Which of the crystals of 5 elements has the wanted band gap

The search covers 10 crystals of 5 elements. Goal: a band gap of 3.83 eV, within 0.20 eV. Each candidate is run separately with vdW-DF2 in SIESTA 5.4.2. The crystal structures were relaxed beforehand with PBEsol.

Candidates with their known mean atomic mass:

```
candidate               mean atomic mass (u)
HfNbSnPbO6 (F-43m)                        69
SrCaScGeO6 (F-43m)                        34
MnIn2AgSe2S2 (Fmm2)                       77
ZrHfSnPbO6 (F-43m)                        69
BaZnCO3F2 (P6_3/m)                        38
MnCoNi2Pd2Pt2 (Pmmm)                     104
NaLiLa2Ti4O12 (I4/mmm)                    35
Sc2GaInSi4O14 (C2)                        28
SrCaScIrO6 (F-43m)                        46
NaLi2AgH8N4 (C2)                          13
```

Earlier results for crystals of 5 elements show that a higher mean atomic mass mostly goes with a smaller band gap. This guides the choice.

Starting with MnIn2AgSe2S2 gives 0.00 eV. Below target, so Sc2GaInSi4O14 is chosen for its lower mean atomic mass of 28 u. It yields 3.83 eV. That matches 3.83 eV within the tolerance, so this is the crystal.